Our task is to locate the pressure that brings the density of Ba2TeO (P3m1) to 4.76 g/cm³, within 0.03 g/cm³, by means of PBE calculations in CP2K 2026.2. The search is restricted to the settings at which runs can be performed, namely 0, 1.5, 3 and 4.5 GPa.

We begin at 0 GPa, which yields 4.28 g/cm³.

We know from physics that pressure raises the density. With the present value too low, the appropriate next setting is 3 GPa, and the calculation there gives 4.75 g/cm³.

The result is within the tolerance, so the target of 4.76 g/cm³ is met and no further runs are needed.